Finding the biaxial strain in the (001) plane that sets the density of Ga2O3 (Pbcn)

We look for the biaxial strain in the (001) plane at which Ga2O3 (Pbcn) has a density of 6.376 g/cm³. A deviation of up to 0.020 g/cm³ is accepted. Each run is a PBEsol calculation with VASP. Only the settings -2.4, -1.2, 0, +1.2 and +2.4 % are available for runs.

We start at 0 %. The result is 6.573 g/cm³. So far the result is too high. From physics, stretching a crystal usually lowers its density. The next setting is chosen on the side this points to. +2.4 % gives 6.385 g/cm³. That is within the tolerance of the target. The search ends here.